The task is to locate the biaxial strain in the (110) plane at which W (bcc) reaches a Fermi velocity of 7.934 ×10⁵ m/s, with a tolerance of 0.020 ×10⁵ m/s. Calculations were done with PBE in VASP. Only the following settings can be checked: -0.75, 0, +0.75 and +1.5 %.

A first calculation at 0 % returns 8.001 ×10⁵ m/s. That is too high, and one run does not show which way to go. A second run at +0.75 % gives 7.896 ×10⁵ m/s. Since the results for 0 % and +0.75 % enclose the target of 7.934 ×10⁵ m/s and both lie outside the tolerance, no available setting works. Of the two, +0.75 % is closer, giving 7.896 ×10⁵ m/s. A straight line between them meets the target near +0.48 %.